The question is at which biaxial strain in the (001) plane the volume per atom of KHf2BiO6 (Amm2) reaches 14.393 Å³, within 0.040 Å³. I answered it with PBE calculations in VASP. The choice is limited to 0, +1.5, +3 and +4.5 %, so any answer has to be one of those.

The run at +3 % is the starting point, and it yields 14.914 Å³. At this point the result is too high. The physics helps here: stretching a crystal usually gives it more volume. So +1.5 % is the sensible next step, and it returns 14.656 Å³.

From the last two results, a straight line hits the target at roughly 0.0 %. The nearest setting, 0 %, gives 14.402 Å³. The result is within the tolerance around the target, which ends the search after three runs.